We want the share of As replaced by P at which Al4SbAs3 (Amm2) has a lattice parameter a of 4.0146 Å, to within 0.0060 Å. The runs use PBE in VASP. The available settings are 0, 33.3, 66.7 and 100 %. There are no runs at any other setting.

Starting point: 66.7 %, which gives 4.0578 Å. That is too high, and one run does not tell us which way to go. So a second run at 33.3 %: it gives 4.1005 Å. The step went the wrong way, so we switch sides to 100 %. It gives 4.0172 Å. That is close enough to 4.0146 Å, within the tolerance, so the search ends after three runs.